# Finding the shear strain between [001] and [010] that gives ZrHfTi2O8 (Pmm2) the wanted effective hole mass

For ZrHfTi2O8 (Pmm2), we search for the shear strain between [001] and [010] that gives an effective hole mass of 1.913 mₑ within 0.010 mₑ, calculating each setting with r2SCAN+D3(BJ)-ATM in the unnamed plane-wave code. Keep in mind that calculations are available only at 0, +1.5, +3 and +4.5 %, so the answer has to be one of these settings.

Starting at 0 %, we find 2.039 mₑ. Result of the first run, at an extreme setting: too high. Settings on one side are therefore excluded, and +1.5 % is run next. It gives 1.911 mₑ. The target is met within the tolerance, and the search is complete.